### Which number of layers brings the minimum direct gap of PtSeS (P-3m1) to its target value

For PtSeS (P-3m1) we set out to find the number of layers at which its minimum direct gap reaches 1.87 eV, within 0.04 eV, by calculation with r2SCAN+D3(BJ) in GPAW 26.7.0. Our runs are restricted to 1, 2, 3 and 4 layers, which means any answer must come from among these points.

We began at 3 layers and obtained 1.17 eV. As the value fell short of the target and one point could not show the way, we added a run at 1 layer, which returned 1.89 eV. The result matches the target of 1.87 eV within the tolerance, and with two runs made the search was finished.